Which pressure gives SnC5N8 (I-4) a band gap of 1.15 eV, to within 0.01 eV? We find out by calculating with PBEsol in VASP 6.6.1. Here the calculations cover 0, 3, 6 and 9 GPa and no other settings.

We begin with 0 GPa, which gives 1.03 eV. Starting at an end of the range, we get a value that is too low. That leaves one direction to search in. 3 GPa comes next and gives 1.08 eV.

A straight line through our last two results says about 7.2 GPa. We pick 6 GPa, the setting nearest to it, and get 1.11 eV. Fitting a straight line to the last two results, we land at roughly 10.0 GPa. The closest setting is 9 GPa, and there we get 1.15 eV. Close enough: the result sits within the tolerance, so the search ends here.